### Search over pressure for a chosen mean nearest-neighbour distance of AlBiO3 (R3m)

This section searches for the pressure at which AlBiO3 (R3m) has a mean nearest-neighbour distance of 1.937 Å, within 0.001 Å. The runs use PET-MAD-S 1.6 in UPET. Results are available for 0, 2.5, 5 and 7.5 GPa, and nowhere in between.

A first calculation at 0 GPa yields 1.940 Å.

The value so far is too high. Since pressure usually brings the atoms closer together, the next run uses 5 GPa, which gives 1.932 Å.

A linear estimate from the previous two runs gives about 1.9 GPa. Next comes 2.5 GPa, the nearest available setting, with 1.936 Å.

Since this lies within the tolerance of the target, no further runs are needed.